## Tuning the mean nearest-neighbour distance of Sc (hcp) by strain along [0001] under uniaxial stress

The mean nearest-neighbour distance of Sc (hcp) is to be brought to 3.1123 Å, within 0.0040 Å, by choosing the strain along [0001] under uniaxial stress. The calculations use UPET with PET-OMAD-S. Calculations can be done at -4.5, -3, -1.5 and 0 % and at no other setting.

At 0 %, the first run gives 3.1657 Å.

It is known that stretching a crystal usually moves its atoms apart. With the current value too high, the search continues at -3 %, which yields 3.1149 Å.

This is within the tolerance, and the search ends.